**SiO2 (P3_121): choice of pressure for a target mean nearest-neighbour distance**

This entry looks for the pressure at which SiO2 (P3_121) has a mean nearest-neighbour distance of 1.6175 Å, within 0.0005 Å. The runs use PBEsol in VASP 6.6.1. Only 0, 3, 6 and 9 GPa can be used as settings.

At 0 GPa, the first result is 1.6208 Å. The last result was too high. The choice of the next setting follows from the fact that pressure usually brings the atoms closer together. That setting is 3 GPa. It yields 1.6178 Å. The result meets the target within the tolerance. No further runs are needed.